At which isotropic strain does the volume per atom of WC (P-6m2) reach 10.17 Å³, to within 0.04 Å³? Calculations with r2SCAN in the unnamed plane-wave code are used to find out. A run may be requested at -3.88, -0.89, -0.59, -0.52, 0, +1.33, +1.75, +2.09, +2.58 and +5.47 %, but not at any other setting.

A first calculation at +2.58 % yields 11.25 Å³.

As things stand the result is too high. We know that a stretched lattice has more volume per atom, and this points towards 0 %. That setting gives 10.42 Å³.

From the last two runs, a linear estimate places the target near -0.777 %. The run at -0.89 %, the nearest available, yields 10.14 Å³.

This is within the tolerance of the target, and the search is complete.

All of the runs set out above are collected in the following table, in the order in which they were made.

| strain (%) | volume per atom (Å³) |
|---|---|
| 2.58 | 11.25 |
| 0 | 10.42 |
| -0.89 | 10.14 |